Target: a Young's modulus of 87 GPa within 2 GPa. Candidates: 8 crystals that contain phosphorus. Calculations: PET-OMAD-S+D3(BJ), UPET 0.3.1, one at a time.

For each candidate, the formation energy is already available from earlier calculations:

```
candidate         structure  formation energy (eV/atom)
AlGa2BP4              P-42m                       -0.30
AlP             zinc blende                       -0.51
Al5AsP4                 R3m                       -0.48
In3SbAsP               Imm2                       -0.06
In5As2P3               Imm2                       -0.14
AlIn2AsP2              P3m1                       -0.21
Zn2PBr                  R3m                       -0.36
Al5Ga3In4As6P6           P1                       -0.28
```

In earlier results for crystals that contain phosphorus, the Young's modulus is mostly lower where the formation energy is higher. This is used to select among the candidates.

1. For AlIn2AsP2, the first candidate, the Young's modulus is 80 GPa.
2. Since the last result is too low, the next candidate has a lower formation energy: Al5Ga3In4As6P6, at -0.28 eV/atom, giving 87 GPa.

The result matches the target 87 GPa, so this is the crystal looked for. The search stops after two runs.